Finding a target band gap among crystals of space group Pmm2 that contain oxygen

The question is which of 9 crystals of space group Pmm2 that contain oxygen comes within 0.100 eV of a band gap of 3.649 eV. Calculations with PBE+rVV10L in VASP check one candidate at a time. The crystal structures come from an earlier relaxation with PBE.

The table gives the known mean atomic mass of each candidate.

```
candidate     mean atomic mass (u)
AlGaCo2Ag2O6                    44
Ba2ZrTiO6                       51
SrCaTi2O6                       32
SrCaZr2O6                       41
Ba2HfTiO6                       60
SrCaSn2O6                       46
Sr2ScTaO6                       50
SrCaHf2O6                       58
BaSrHf2O6                       68
```

Among crystals of space group Pmm2 that contain oxygen, earlier results show that a higher mean atomic mass mostly goes with a larger band gap. This guides the choice. The first candidate is SrCaZr2O6, with a band gap of 3.364 eV. The result stays under the target. The next candidate, AlGaCo2Ag2O6, has a higher mean atomic mass (44 u) and gives 0.000 eV. The result for AlGaCo2Ag2O6 moves away from the target, against the rule of thumb, so the mean atomic mass does not decide everything. Since the value is too low, we choose BaSrHf2O6, whose mean atomic mass is higher at 68 u. Its result is 3.599 eV. This is the crystal sought. The search takes three runs in all.